# Finding the thickness of a film with (010) faces that gives PdGe (Pnma) a chosen surface energy

I tried to determine the thickness of a film with (010) faces at which PdGe (Pnma) reaches a surface energy of 1.364 J/m², allowing a deviation of 0.006 J/m². All runs were done with PBEsol in VASP. Only 3.6, 5.4, 7.1 and 8.9 Å could be used as settings in my runs.

My first run, at 5.4 Å, gave 1.301 J/m². The value was below the target, but with only one run I did not know in which direction to change the setting. I therefore tried 7.1 Å next and got 1.363 J/m². Since this lies within the tolerance, I took it as the final result and stopped.